### Finding a target elastic constant C33 among crystals that contain indium

Which of 11 crystals that contain indium has an elastic constant C33 of 250.92 GPa, within 8.00 GPa? The elastic constant C33 is calculated with PBEsol in SIESTA 5.4.2, one candidate at a time. For each candidate, the formation energy is known from earlier work. The table collects these results.

| candidate | formation energy (eV/atom) |
|---|---|
| AlGaIn2O6 (P-6m2) | -2.164 |
| AlIn2Sb3 (I-4m2) | -0.090 |
| In2SbP (P3m1) | -0.078 |
| InBP2 (P-4m2) | 0.033 |
| InNi2Cu (P4/mmm) | -0.028 |
| InCuSeS (P3m1) | -0.344 |
| LiInO2 (R-3m) | -1.839 |
| GaInAs2 (P3m1) | -0.235 |
| GaInO3 (P6_3/mmc) | -1.819 |
| InCuSn2 (P4/mmm) | 0.224 |
| In3AsP2 (I-4m2) | -0.202 |

For crystals that contain indium, a higher formation energy mostly goes with a lower elastic constant C33. The search uses this trend to pick candidates.

InCuSn2 is calculated first. It gives 68.07 GPa. This is too low. So a crystal with a lower formation energy is next: AlGaIn2O6, with a formation energy of -2.164 eV/atom. It gives 289.53 GPa. By a straight line through the last two results, the target needs a formation energy of about -1.748 eV/atom. We pick GaInO3, whose formation energy of -1.819 eV/atom is closest. It gives 277.59 GPa. This is too high. So a crystal with a higher formation energy is next: InCuSeS, with a formation energy of -0.344 eV/atom. It gives 109.92 GPa. The target was 250.92 GPa. By the data and the search rule, the wanted formation energy lies between -1.819 eV/atom and -0.344 eV/atom. None of the remaining candidates lies in this range. The closest was GaInO3, at 277.59 GPa. So the search found no crystal.